Our question concerns GeTe (R3m): which share of Te replaced by Se yields a lattice parameter c of 10.366 Å within 0.030 Å? We proceed by running PBEsol calculations in the unnamed plane-wave code. Since calculations could be done at 0, 25, 50, 75 and 100 % only, the question must be answered among these values.

The search opens with a run at 50 %, which gives 10.248 Å. The value is below the target. With only one point we cannot tell the direction, so we try 0 % as well, which gives 10.489 Å.

Fitting a straight line to the last two runs puts the target at about 26 %. We take 25 %, as close as we can get, and find 10.379 Å. This is within the tolerance, so the search ends here.